How I found the share of Cu replaced by Ni for a chosen lattice parameter a in AlCu3 (Fm-3m)

The question is at which share of Cu replaced by Ni the lattice parameter a of AlCu3 (Fm-3m) reaches 5.815 Å, within 0.009 Å. I answered it with PBE calculations in the unnamed code. Keep in mind that I can only compute at 0, 16.7, 41.7, 91.7 and 100 %.

I started at 41.7 % and got 5.768 Å. That falls short of the target. With only one run the direction is unknown, so I checked 0 %, which gives 5.857 Å.

The straight line through the last two results hits the target around 19.7 %. The closest setting is 16.7 %, and that gives 5.819 Å. That is within the tolerance, so I stopped there.